**Picking a crystal from crystals that contain aluminium to match a set formation energy**

Question: which of these 15 crystals that contain aluminium reaches a formation energy of -0.340 eV/atom, within 0.030 eV/atom? I answer it by calculating candidates one by one with PBE in VASP.

Here is the volume per atom of each candidate as known from earlier calculations.

```json
[
  {"candidate": "BaHfAl2O6", "structure": "R3", "volume per atom (Å³)": 11.6},
  {"candidate": "Al5Sb4P", "structure": "R3m", "volume per atom (Å³)": 28.3},
  {"candidate": "V4Al13Ge4", "structure": "F-43m", "volume per atom (Å³)": 16.9},
  {"candidate": "Al5As2N3", "structure": "I-4m2", "volume per atom (Å³)": 14.7},
  {"candidate": "Sc2Al2GaInN6", "structure": "Amm2", "volume per atom (Å³)": 10.6},
  {"candidate": "Mg5Al3", "structure": "Amm2", "volume per atom (Å³)": 20.1},
  {"candidate": "Al3PN2", "structure": "P3m1", "volume per atom (Å³)": 13.5},
  {"candidate": "GdAlCu", "structure": "P6_3/mmc", "volume per atom (Å³)": 20.4},
  {"candidate": "AlInAsN", "structure": "Pmm2", "volume per atom (Å³)": 18.8},
  {"candidate": "PrV4Al4Ir4", "structure": "I4/mmm", "volume per atom (Å³)": 16.1},
  {"candidate": "AlGa2InSb4", "structure": "P1", "volume per atom (Å³)": 31.7},
  {"candidate": "YSc2Al2As5", "structure": "R3m", "volume per atom (Å³)": 20.7},
  {"candidate": "AlGa4InAs6", "structure": "C222", "volume per atom (Å³)": 24.6},
  {"candidate": "Al2CuPtRu2", "structure": "P4/mmm", "volume per atom (Å³)": 13.7},
  {"candidate": "AlGaSbAs", "structure": "I2_12_12_1", "volume per atom (Å³)": 26.7}
]
```

Among crystals that contain aluminium, a larger volume per atom has mostly gone with a higher formation energy in earlier results, and this guides my choice.

First I calculate YSc2Al2As5: -0.860 eV/atom.

The result is below the target. Next I try AlGa4InAs6, whose volume per atom is larger (24.6 Å³), and obtain -0.343 eV/atom.

This crystal meets the requirement, and the search ends.